Tuning the density of Zr2Hf5N7 (C2/m) by pressure

Using SIESTA with vdW-DF-cx, we searched for the pressure that brought the density of Zr2Hf5N7 (C2/m) to 12.33 g/cm³, within a tolerance of 0.02 g/cm³. Only the settings 0, 3, 6 and 9 GPa were available for the calculations.

A first calculation was performed at 0 GPa and yielded 11.94 g/cm³. The next step followed from the fact that pressure raises the density. Given that the value so far was too low, 3 GPa was evaluated and produced 12.07 g/cm³.

A straight line through the last two runs reached the target at about 9.0 GPa. The nearest available setting, 9 GPa, gave 12.32 g/cm³. The run at 9 GPa gave 12.32 g/cm³, which met the target of 12.33 g/cm³, after three runs in total.